Which of 16 crystals that contain gallium comes to a band gap of 3.6 eV, give or take 0.1 eV? To find out, PBE+D3 calculations in GPAW 26.7.0 are run for one candidate at a time. Atomic positions and cells were taken from a prior relaxation with PBE.

The following table lists the candidates with the mean atomic mass of each, taken as known.

<table>
<tr><th>candidate</th><th>mean atomic mass (u)</th></tr>
<tr><td>AlGa2As2P (P3m1)</td><td>57.9</td></tr>
<tr><td>Al5GaN6 (P31m)</td><td>24.1</td></tr>
<tr><td>GaInSbAs (R3m)</td><td>95.3</td></tr>
<tr><td>Ga8Sb3As5 (Cm)</td><td>81.1</td></tr>
<tr><td>GaInAsP (C2)</td><td>72.6</td></tr>
<tr><td>AlGaIn2Sb4 (Pmm2)</td><td>101.7</td></tr>
<tr><td>GaInAs2 (P3m1)</td><td>83.6</td></tr>
<tr><td>GaCuSeS (Cc)</td><td>61.1</td></tr>
<tr><td>GaIn3P4 (P-43m)</td><td>67.3</td></tr>
<tr><td>Al2Ga2InP5 (Cm)</td><td>46.3</td></tr>
<tr><td>Ga6SbAs4P (R3)</td><td>72.6</td></tr>
<tr><td>GaAlAs2 (P-4m2)</td><td>61.6</td></tr>
<tr><td>Al4Ga4Sb5As3 (P3m1)</td><td>76.3</td></tr>
<tr><td>Lu2AlGaO6 (R3)</td><td>54.3</td></tr>
<tr><td>AlGaIn2Sb4 (Fmm2)</td><td>101.7</td></tr>
<tr><td>Ga2O3 (C2/m)</td><td>37.5</td></tr>
</table>

Earlier results for crystals that contain gallium show that those with a higher mean atomic mass mostly have a smaller band gap, and this guides the choice of candidates.

1. Starting with Al4Ga4Sb5As3, the calculation gives 0.0 eV.
2. That is too low, so a crystal with a lower mean atomic mass is chosen next: Al5GaN6, whose mean atomic mass is 24.1 u. It gives 3.6 eV.

This meets the target of 3.6 eV within the tolerance, so this crystal is the match, after two runs.